Finding the pressure that gives TaNbO5 (C2/m) a target band gap

The aim is to find the pressure that brings the band gap of TaNbO5 (C2/m) to 1.752 eV, with a tolerance of 0.005 eV. Runs were done with PBEsol in SIESTA 5.4.2. It should be kept in mind that calculations are possible at 0, 2, 4 and 6 GPa and at no other settings.

A first calculation was made at 0 GPa, giving 1.648 eV. The first run was made at an extreme of the available settings, and its result was too low. Only settings on one side therefore remain, so 2 GPa was tried next. This gave 1.668 eV. The change was in the right direction but too small, so the next run was made further on, at 4 GPa. This gives 1.686 eV. The last step went the right way but not far enough, so 6 GPa is tried next. It gives 1.752 eV. The target of 1.752 eV is thus met within tolerance, and the search stops here.